Matching a target lattice parameter c in Al3NiCu (P3m1) by varying the pressure

This search looks for the pressure that brings the lattice parameter c of Al3NiCu (P3m1) to 4.8762 Å, with a tolerance of 0.0050 Å, using PBEsol calculations run in GPAW. The available settings for this search are 0, 2.5, 5 and 10 GPa, so the answer has to be taken from these alone.

At 0 GPa, the starting point, the result is 4.8908 Å. Because pressure usually shortens the lattice parameters, a result that is too high tells us which side of the range to try next. We therefore choose 2.5 GPa and obtain 4.8636 Å. The target of 4.8762 Å lies between the results for 0 GPa and 2.5 GPa. These are neighbouring settings, and neither is within the tolerance, so the search stops without a match. Of the two, 2.5 GPa is closer, at 4.8636 Å. Drawing a straight line between the results, the target would be reached at about 1.3 GPa.